The study searches 10 crystals of three elements for one with a density of 9.550 g/cm³, within 0.200 g/cm³. We compute the density for one candidate after another, using PET-OMAD-S+D3(BJ) in UPET. Each candidate comes with a known mean atomic mass, listed below.

| candidate | mean atomic mass (u) |
|---|---|
| YTaO4 (P2/c) | 55.64 |
| Al2GaN3 (Cmc2_1) | 27.62 |
| MgZn2S3 (P3m1) | 41.87 |
| TaAsO4 (Cmmm) | 53.31 |
| Ga3AlN4 (P3m1) | 36.52 |
| W2Se3S (P-3m1) | 106.11 |
| Ba3AlAs3 (Cmce) | 94.82 |
| Al2SbAs (P-4m2) | 62.66 |
| Si3GeO8 (P3) | 23.74 |
| AlIn3N4 (Cm) | 53.43 |

Among crystals of three elements, a higher mean atomic mass mostly goes with a higher density, according to earlier results. The search uses this to pick the next candidate.

Our first calculation, on MgZn2S3, returns 3.530 g/cm³. The value falls short, so we move to W2Se3S, with a higher mean atomic mass of 106.11 u. It returns 9.656 g/cm³. It is the crystal the search is after, so no further candidate is checked.